At which biaxial strain in the (0001) plane does the in-plane stress of Hf9W4S (P6_3/mmc) reach 1.852 GPa, within 0.400 GPa? We answer this with a series of MACE-MPA-0 calculations in MACE 0.3.16. Runs were possible at -2, -1, +1 and +2 % and at no other settings, which limits the question to these points.

A first calculation at +2 % gives 3.821 GPa. The value so far was too high. Because more stretching needs more tensile stress, the next run used -1 %, which gave -1.756 GPa. Following a linear estimate of about +0.9 % from the last two runs, we take the closest available setting, +1 %, which gives 1.867 GPa. After three runs, the setting +1 % gives 1.867 GPa, which meets the target of 1.852 GPa.